Which of these 10 sheets that contain chromium has a work function of 5.763 eV, within 0.040 eV? The work function is calculated with PBE in GPAW, one candidate at a time.

The mean nearest-neighbour distance of every candidate is already known from earlier calculations:

| candidate | mean nearest-neighbour distance (Å) |
|---|---|
| NbCrS4 | 2.398 |
| CrRu2O6 | 1.939 |
| CrTe2 | 2.699 |
| CrMoPb2Te6 | 2.801 |
| CrMoGe2S6 | 2.321 |
| CrPTe4 | 2.543 |
| VCrBr6 | 2.526 |
| CrSe2 | 2.489 |
| CrCoS2Br2 | 2.360 |
| NbCrSe4 | 2.527 |

Earlier results for sheets that contain chromium show that those with a larger mean nearest-neighbour distance mostly have a smaller work function. This helps decide which candidate to try next. First up is NbCrSe4. Its work function comes out at 5.168 eV. Too low. We move to a smaller mean nearest-neighbour distance and try CrCoS2Br2 (2.360 Å), which gives 5.784 eV. This crystal is the one we were after, and the search ends.